# Crystals that contain manganese screened for a target volume per atom

The task is to find, among 9 crystals that contain manganese, a crystal with a volume per atom of 23.7 Å³, within 0.4 Å³. Candidates are calculated one after another with PBE in VASP.

The mean atomic mass is already known for each candidate and is listed below.

```
candidate             mean atomic mass (u)
Mn2Fe2Pt11Ge5 (R-3m)                136.53
Mn2FeNi9 (P4/mmm)                    57.83
TaNb2Mn3Co6 (P6_3mc)                 73.76
ErMn4Fe2Sn6 (Cmm2)                   93.15
Lu8MnZn3 (P6_3mc)                   137.57
MnGaCu2Se4 (I-4)                     70.95
SrMnO3 (I4/mcm)                      38.11
Mn3Ru2Ge3 (Cmcm)                     73.11
Tb4Mn7Si6 (Im-3m)                    69.93
```

Among crystals that contain manganese, a higher mean atomic mass has mostly been found together with a larger volume per atom in earlier results. The search makes use of this.

For Tb4Mn7Si6, taken first, the result is 16.7 Å³.

The value is below the target, which points to a higher mean atomic mass. Accordingly, Mn2Fe2Pt11Ge5 (mean atomic mass 136.53 u) is calculated and gives 15.4 Å³.

Against expectation, the result for Mn2Fe2Pt11Ge5 is further from the target than before. Other factors besides the mean atomic mass must play a role. We continue. Since the value lies below the target, Lu8MnZn3 follows, with its higher mean atomic mass of 137.57 u. It yields 23.6 Å³.

This crystal is therefore the one that was sought, and the search ends here.